### Matching a target minimum direct gap across crystals that contain gallium

Among 11 crystals that contain gallium, we look for one with a minimum direct gap of 3.062 eV within 0.060 eV. rev-vdW-DF2 calculations in VASP 6.6.1 handle one candidate after the other. All structures use geometries that r2SCAN relaxed beforehand. We already know the mean atomic mass of every candidate, as the following table shows.

```
candidate          mean atomic mass (u)
Ga2BP3 (Cmc2_1)                      41
GaInP2 (P3m1)                        62
AlGa2As3 (P3m1)                      65
Ga2BP3 (P3m1)                        41
GaInCu2Te4 (I-4)                    103
Ga3AlAs4 (P3m1)                      67
ScGaO3 (P6_3/mmc)                    33
AgGaS2 (I-42d)                       60
GaInCu2S4 (I-4)                      55
AlGa3InP5 (R3m)                      51
AlGaAu2O4 (R-3m)                     69
```

In earlier results, crystals that contain gallium whose mean atomic mass is higher mostly show a minimum direct gap that is smaller. The choice of candidates relies on this. The first candidate is Ga3AlAs4, with a minimum direct gap of 0.546 eV. The result falls short of the target. We pick ScGaO3, with a lower mean atomic mass of 33 u, and obtain 3.059 eV. This crystal reaches the target of 3.062 eV within the tolerance, and the search stops.